Below, the strain along [0001] under uniaxial stress is varied for ZnSnO3 (R3c) until its volume per atom lies within 0.006 Å³ of 11.066 Å³. The calculations were done in LAMMPS 22 Jul 2025 with rigid-ion Morse. Calculations are available only at the following settings: 0, +0.75, +1.5 and +2.25 %.

A first calculation at 0 % yields 11.029 Å³. We know that stretching a crystal usually gives it more volume. With the value too low, the next run uses +1.5 % and gives 11.105 Å³. A linear estimate from the last two runs puts the target near +0.73 %. We use the closest available setting, +0.75 %, and get 11.067 Å³. That is close enough to the target of 11.066 Å³, and the search ends after three runs.

For reference, all of these runs are collected in the following table, in the order they were carried out.

```
strain (%),volume per atom (Å³)
0,11.029
1.5,11.105
0.75,11.067
```